# Band gap among crystals of space group Pm

Problem: find one of 11 crystals of space group Pm with a band gap of 2.12 eV, allowing 0.08 eV. Calculations use revTPSS in VASP, one candidate at a time. All structures had been relaxed with PBEsol before these calculations were made.

The mean atomic mass is already known for each candidate:

```
candidate,mean atomic mass (u)
TaNbAs2O8,45.97
CoPdPt2Si4,83.48
AlW2Mo3,113.75
MgSn3O4,55.55
Zr2HfWSi4,82.14
CoPd3SiGe3,78.02
BaSrTi2O6,41.67
TaNbBi2O8,68.32
MgGeTe3,95.95
NiPd2IrSi4,72.01
ScAl2GaN4,28.08
```

The choice is guided by a trend seen in earlier results for crystals of space group Pm: a higher mean atomic mass mostly comes with a smaller band gap.

The first run concerns TaNbAs2O8 and gives 1.99 eV. This is too low, so a crystal with a lower mean atomic mass is tried next: BaSrTi2O6, whose mean atomic mass is 41.67 u. It gives 2.09 eV. Since this agrees with the target 2.12 eV, the crystal sought has been found.